We look for a Grüneisen parameter of 1.516, within 0.020, among 8 crystals of the CsCl type that contain aluminium. Each candidate gets its own PET-OMAD-S calculation in UPET 0.3.1. We start from earlier calculations of the bulk modulus. The table gives it for every candidate.

| candidate | bulk modulus (GPa) |
|---|---|
| AlNi | 155.6 |
| ScAl | 74.4 |
| AlIr | 227.1 |
| AlOs | 236.7 |
| AlCo | 180.0 |
| YAl | 60.6 |
| AlRu | 204.7 |
| AlRh | 190.3 |

The choice is guided by earlier results. For crystals of the CsCl type that contain aluminium, a higher bulk modulus mostly means a larger Grüneisen parameter. The first candidate is AlIr. Its Grüneisen parameter comes out at 2.066. Above target. We move to a lower bulk modulus and calculate ScAl, at 74.4 GPa. This gives 1.508. This crystal is the one we were looking for. The search ends after two runs.